We look among 8 crystals that contain nitrogen for one with a band gap of 5.19 eV, within 0.20 eV. Each candidate is calculated separately with MN12-SX in VASP 6.6.1. Each crystal structure was first relaxed with r2SCAN, and the calculations started from these geometries.

The mean atomic mass is already known for every candidate and is listed below.

```
candidate   structure  mean atomic mass (u)
Hf4CN            Cmmm                123.33
Zr2Hf2C3N        R-3m                 73.68
Sc2GaIn2N5       R-3m                 45.93
Zr4CN            Cmmm                 65.15
LiN3             C2/m                 12.24
AlN         rock salt                 20.49
Zn2PN3         Cmc2_1                 33.96
TaZn2N3        Cmc2_1                 58.96
```

What we know from crystals that contain nitrogen is that a higher mean atomic mass tends to come with a smaller band gap. The choice of candidates follows from this.

Our first candidate, Zr4CN, gives 0.00 eV. The result is below target, so LiN3, with a lower mean atomic mass of 12.24 u, is next. It gives 5.11 eV. This crystal matches the target of 5.19 eV, and the search ends after two runs.